Which of 12 films with (11-20) faces has an ionisation energy of 4.9 eV, within 0.1 eV, was determined by calculating the ionisation energy of the candidates one by one with PBE in VASP 6.6.1. The following table lists the candidates together with their band gap, taken from earlier calculations.

```
candidate          crystal structure             film  band gap (eV)
InAuSb2(11-20)                   R3m            6.8 Å           0.20
AlInSbP(11-20)                  P3m1            6.5 Å           0.81
AlGaInAs3(11-20)                P3m1            6.2 Å           0.45
ZnCdO2(11-20)                    R3m            3.4 Å           1.53
CsMgCl3(11-20)              P6_3/mmc           11.2 Å           4.56
Al2GaIn2P5(11-20)                R3m            6.0 Å           0.68
GeTe(11-20)                      R3m           10.6 Å           0.64
ScAlN2(11-20)                   P3m1           10.0 Å           2.17
LiGaS2(11-20)                    R3m            3.6 Å           3.22
ScTlS2(11-20)               P6_3/mmc            3.8 Å           2.60
Ga3InP4(11-20)                  P3m1            5.9 Å           1.14
Si4GeSn(11-20)                  P3m1  6.1 Å, H-capped           1.46
```

For films with (11-20) faces, earlier results indicate that the ionisation energy is mostly higher when the band gap is larger. This relation was applied in selecting the candidates.

For InAuSb2(11-20), the first candidate, the ionisation energy was calculated as 4.2 eV. A crystal with a larger band gap was required, since the result was too low. For Si4GeSn(11-20), with 1.46 eV, the calculation yielded 4.8 eV. This crystal is therefore the one that was sought, and the search was ended.